## Selecting from crystals of space group R3m by target density of states near the Fermi level

This brief searches 11 crystals of space group R3m for a density of states near the Fermi level of 0.163 states/eV per atom within 0.020 states/eV per atom. Candidates are calculated one by one with LDA in the unnamed plane-wave code.

Earlier calculations supply the volume per atom for the candidates, tabulated here.

```
candidate    volume per atom (Å³)
ZrTaSiN                    14.106
GaAgSeO                    14.764
Hg2AsI                     31.719
Si3Ge2Sn2C3                15.681
In2SiS                     26.252
Nb2Si3Sn2C3                14.998
ZrWSiN                     13.728
GaInSbAs                   27.698
SiC                        10.391
ZrMoSiN                    13.707
Ti2Si3Sn2C3                14.942
```

In crystals of space group R3m, as earlier results show, a lower density of states near the Fermi level mostly accompanies a larger volume per atom. The search uses this as a guide. The first candidate is GaAgSeO, with a density of states near the Fermi level of 0.239 states/eV per atom. Above target. Next is Si3Ge2Sn2C3, whose volume per atom is larger, at 15.681 Å³. It returns 0.170 states/eV per atom. This crystal is the one sought, and the search ends.